For Al3Ga5As8 (Cm), which pressure brings the density to 5.081 g/cm³, within 0.020 g/cm³? We calculate it with PBEsol, using GPAW. Any run has to use one of 0, 2, 4 and 8 GPa. Settings in between are not available.

Run one, at 2 GPa: 4.768 g/cm³.

We are too low at the moment. We know that pressure raises the density. That points to 8 GPa, which gives 5.088 g/cm³.

5.088 g/cm³ at 8 GPa is close enough to 5.081 g/cm³, reached after two runs.